Which strain along [001] under uniaxial stress gives Fe3P (I-4) a uniaxial stress of -1.351 GPa, within 0.300 GPa? To find out, we ran PBEsol calculations in the unnamed code at several settings. We were able to run the calculations at -1, -0.5, +0.5 and +1 %, and at no other settings.

A first calculation at +0.5 % gives a value of 1.256 GPa.

With the value too high, the choice of the next setting follows from the fact that more stretching needs more tensile stress. Accordingly, -0.5 % is tried next, and it yields -1.309 GPa. The result is close enough to the target of -1.351 GPa, and the search stops after two runs.